# Exercise: setting the uniaxial stress of LaAlO3 (cubic perovskite) by changing the strain along [111] under uniaxial stress

Using r2SCAN in VASP, we search for the strain along [111] under uniaxial stress at which the uniaxial stress of LaAlO3 (cubic perovskite) equals 6.1 GPa within 0.6 GPa. In this exercise, calculations are limited to -1.6, -0.8, +0.8 and +1.6 %.

We start at −1.6 % and get −6.7 GPa.

So far the value is too low. Since more stretching needs more tensile stress, the next run uses +0.8 %, which gives 3.2 GPa.

The linear estimate from the last two runs is about +1.50 %. Of the available settings, +1.6 % is nearest. It gives 6.2 GPa.

The target is reached at +1.6 %, with 6.2 GPa. In total, three runs were made.